## Determination of the biaxial strain in the (0001) plane at which InAlSb2 (R3m) attains a prescribed mean nearest-neighbour distance

The task is to find the biaxial strain in the (0001) plane at which the mean nearest-neighbour distance of InAlSb2 (R3m) reaches 2.7122 Å, within 0.0020 Å. This is answered by calculations with PBEsol in VASP. Only the settings -2, -1, 0, +1 and +2 % are available for the runs.

Starting at 0 %, the calculation gives 2.7064 Å.

It is known that stretching a crystal usually moves its atoms apart. As the value so far is too low, the next setting lies on the side this indicates, and the run at +1 % gives 2.7154 Å.

The search ends without a setting that reaches 2.7122 Å within the tolerance. Between the neighbouring settings 0 % and +1 % the target is crossed, but neither result is close enough. Of the two, +1 % comes closest with 2.7154 Å. Interpolating linearly gives about +0.6 %.